Wanted is the pressure at which the band gap of AlIn2AsP2 (P3m1) comes to 0.62 eV, give or take 0.01 eV. The answer comes from calculations with LDA in Quantum ESPRESSO 7.5. All calculations start from structures relaxed with PBE. The available settings are limited to 0, 0.5, 1 and 2 GPa.

A first calculation at 2 GPa yields 0.75 eV. The first run used an end setting. Its result is too high. So the remaining candidates all lie on one side. The run at 0.5 GPa comes next. It yields 0.62 eV. This is within the tolerance. The search ends.